The question here is the strain along [010] under uniaxial stress at which HfNb2Pb3O9 (Cmmm) attains a volume per atom of 13.952 Å³, within 0.005 Å³, and it is answered by calculations with PBE in VASP 6.6.1. Runs could be performed at 0, +1, +2 and +3 % and at no other settings.

The first run, at 0 %, gives 13.853 Å³. Here the value was too low, and stretching a crystal usually gives it more volume. The next setting chosen on that basis was +2 %, giving 13.931 Å³.

Drawing a straight line through the last two results puts the target near +2.5 %, so the next run is at +3 %, the closest setting available. It gives 13.954 Å³. That result is within the tolerance, and no further runs were needed.